We search 8 crystals that contain nitrogen for a longitudinal speed of sound of 6.3 km/s, within 0.1 km/s. One candidate is calculated at a time, with PET-MAD-S 1.6 in UPET. For all candidates, the mean atomic mass is known in advance:

| candidate | mean atomic mass (u) |
|---|---|
| Zr2HfN3 (C2/m) | 67.16 |
| B4As2PN (R3m) | 29.76 |
| Ta2Nb2CN3 (Cm) | 75.22 |
| YSc3Al2N6 (Cm) | 30.15 |
| Hf3Ge3N8 (C2) | 61.82 |
| ZrMoCN (P3m1) | 53.30 |
| TaNbN2 (Pmm2) | 75.47 |
| Ti8CN3 (P2/m) | 36.41 |

In earlier results for crystals that contain nitrogen, the mean atomic mass and the longitudinal speed of sound mostly move in opposite directions. A higher mean atomic mass points to a lower longitudinal speed of sound. This guides the search.

First we calculate YSc3Al2N6. The longitudinal speed of sound is 8.4 km/s. The result is above the target. Next is Zr2HfN3, whose mean atomic mass is higher, at 67.16 u. It gives 6.5 km/s. A straight line through the last two results puts the target at a mean atomic mass of about 71.06 u. Among those left, Ta2Nb2CN3 comes nearest (75.22 u). It gives 6.3 km/s. The search is complete. This is the crystal it was looking for.